Search for the strain along [11-20] under uniaxial stress that yields a specified band gap in Mg3Zn3SeS5 (P3m1)

For Mg3Zn3SeS5 (P3m1), the strain along [11-20] under uniaxial stress is sought at which a band gap of 1.694 eV is obtained, with a tolerance of 0.006 eV. All runs were carried out with PBE in VASP. Runs can be carried out at -2.25, -1.5, -0.75 and 0 % and at no other settings.

A first run at 0 % gives 1.736 eV. With the first run placed at the extreme setting and its value too high, all remaining candidates lay on one side. Of these, −1.5 % was calculated next and yielded 1.677 eV. The last two runs define a straight line that meets the target near −1.07 %. The closest setting that can be used is −0.75 %, which gives 1.708 eV. Neither −1.5 % nor −0.75 % gives a result within the tolerance of the target, although these neighbouring settings bracket 1.694 eV. The closest result is that of −0.75 %, 1.708 eV. By linear interpolation, the target would be reached at about −1.09 %.